# Which of the crystals of three elements has the required volume per atom

Our task is to find, among 8 crystals of three elements, a crystal whose volume per atom equals 16.957 Å³ within 0.500 Å³. Calculations with PBEsol in VASP 6.6.1 are carried out for one candidate at a time. We have at our disposal the mean atomic mass of each candidate, listed in the table below.

| candidate | structure | mean atomic mass (u) |
|---|---|---|
| CsNbO3 | Amm2 | 54.8 |
| TiZn2Ni | Heusler | 59.3 |
| SrLaSn8 | Amm2 | 117.6 |
| AlCo3Cu4 | P3m1 | 57.2 |
| Zn2AuRe | P4/mmm | 128.5 |
| ZrTiAs2 | P-6m2 | 72.2 |
| In4Se3S | P2_1 | 91.0 |
| Al6CuRu5 | Cmmm | 60.9 |

Earlier results for crystals of three elements show that those with a higher mean atomic mass mostly have a larger volume per atom as well. This guides the choice of the next candidate.

1. We begin with In4Se3S, for which the calculation gives 24.981 Å³.
2. Since the value is too high, the next candidate should have a lower mean atomic mass. We choose CsNbO3 (54.8 u), which gives 17.009 Å³.

The result matches the target of 16.957 Å³ within the tolerance, so this is the crystal we were looking for.